**Finding the pressure that gives MgPbS2 (R3m) a chosen band gap**

The question is this. At which pressure does the band gap of MgPbS2 (R3m) reach 1.039 eV, within 0.010 eV? We answer it with calculations using rev-vdW-DF2 in VASP 6.6.1. The available settings are limited to 0, 1.5, 3 and 6 GPa. Other settings cannot be computed.

The search begins at 0 GPa, and this run gives 1.192 eV. The first setting tried was the outermost one available. The value it produced was too high. Only one direction is left open. The next run uses 1.5 GPa and returns 1.114 eV. Drawing a straight line through the last two results, we expect the target near 2.9 GPa. We run at 3 GPa, the closest setting available, and obtain 1.039 eV. We are now within the tolerance, and the search is complete.

The following table sums up the runs. They are listed in the same order as they were performed.

| pressure (GPa) | band gap (eV) |
|---|---|
| 0 | 1.192 |
| 1.5 | 1.114 |
| 3 | 1.039 |